## Crystals of space group P4_2/nmc with a prescribed Young's modulus

Which of 8 crystals of space group P4_2/nmc has a Young's modulus of 48.1 GPa, within 1.0 GPa? Candidates are calculated one after another with r2SCAN+D3(BJ) in the unnamed code.

From earlier calculations, the mean nearest-neighbour distance of every candidate is already known:

| candidate | mean nearest-neighbour distance (Å) |
|---|---|
| GeS2 | 2.23 |
| SiS2 | 2.15 |
| ZnI2 | 2.62 |
| SnS2 | 2.41 |
| MgI2 | 2.74 |
| SnTe2 | 2.78 |
| CuI2 | 2.53 |
| HgI2 | 2.82 |

For crystals of space group P4_2/nmc, earlier results show that the Young's modulus is mostly lower where the mean nearest-neighbour distance is larger. This rule guides which candidate comes next.

The first candidate is HgI2, with a Young's modulus of 14.3 GPa. The value is below the target. A candidate with a smaller mean nearest-neighbour distance, GeS2 at 2.23 Å, gives 48.4 GPa. The search ends here, since this crystal meets the target of 48.1 GPa.